We search among 10 crystals that contain titanium for one with a formation energy of -1.81 eV/atom within 0.08 eV/atom, computing one candidate after the other with PET-OMAD-S in UPET 0.3.1.

For each candidate, the table gives the mean nearest-neighbour distance known from earlier calculations.

| candidate | mean nearest-neighbour distance (Å) |
|---|---|
| TiZnPd2 (Heusler) | 2.6573 |
| TiMo3 (R-3m) | 2.6928 |
| TiWSiGe (Pmm2) | 2.6091 |
| Zr2TiN3 (I4/mmm) | 2.1718 |
| Ti2VMoSi4 (Pmmm) | 2.5073 |
| ZrTi2N3 (I4/mmm) | 2.0875 |
| TiZnSb2 (R3m) | 2.6377 |
| TiNbSiGe (Pmm2) | 2.6030 |
| ZrTiN2 (P-6m2) | 2.1725 |
| Ti5Ta (P-62m) | 2.8579 |

Among crystals that contain titanium, a larger mean nearest-neighbour distance mostly goes with a higher formation energy, according to earlier results. This guides our choice of candidates.

1. Ti2VMoSi4 comes first. Its formation energy is -0.46 eV/atom.
2. The value lies above the target, so the next candidate has a smaller mean nearest-neighbour distance: ZrTi2N3 at 2.0875 Å, giving -1.91 eV/atom.
3. A linear estimate from the last two results suggests a mean nearest-neighbour distance of roughly 2.1165 Å. The closest remaining candidate is Zr2TiN3 (2.1718 Å), which yields -1.92 eV/atom.
4. This result for Zr2TiN3 departs from the target despite its mean nearest-neighbour distance, so the rule of thumb has limits. The search goes on. We need a larger mean nearest-neighbour distance and take ZrTiN2, with 2.1725 Å. It returns -1.85 eV/atom.

With this the target -1.81 eV/atom is reached, and this crystal is our answer. The search uses four runs.